Among 11 sheets that contain sulfur, one with a band gap of 2.1 eV (tolerance 0.1 eV) is sought. Each candidate is calculated in turn at the HSE06 level in VASP. Values of mean nearest-neighbour distance for each candidate, from earlier calculations, are listed below.

| candidate | mean nearest-neighbour distance (Å) |
|---|---|
| In2Si2Te5S | 2.46 |
| InSiTeS2 | 2.31 |
| InSiS3 | 2.24 |
| Mo2TeS3 | 2.44 |
| In2Si2TeS5 | 2.27 |
| Nb2TeS3 | 2.51 |
| W2TeS3 | 2.44 |
| Ge2Bi2S5 | 2.71 |
| GeBiSbS4 | 2.57 |
| Mo2Te2SeS | 2.51 |
| Mo4Te5Se2S | 2.55 |

Among sheets that contain sulfur, a larger mean nearest-neighbour distance has mostly been found together with a smaller band gap in earlier results. This trend is used to select candidates.

1. Starting with Nb2TeS3, the result is 0.0 eV.
2. Too low. Moving to a smaller mean nearest-neighbour distance, the next run is InSiS3 (mean nearest-neighbour distance 2.24 Å), with a result of 2.9 eV.
3. Fitting a straight line to the last two points, the target corresponds to a mean nearest-neighbour distance near 2.31 Å. InSiTeS2, at 2.31 Å, is the nearest candidate left and yields 2.3 eV.
4. Too high. Moving to a larger mean nearest-neighbour distance, the next run is W2TeS3 (mean nearest-neighbour distance 2.44 Å), with a result of 2.1 eV.

This is the required crystal. The search is complete after four runs.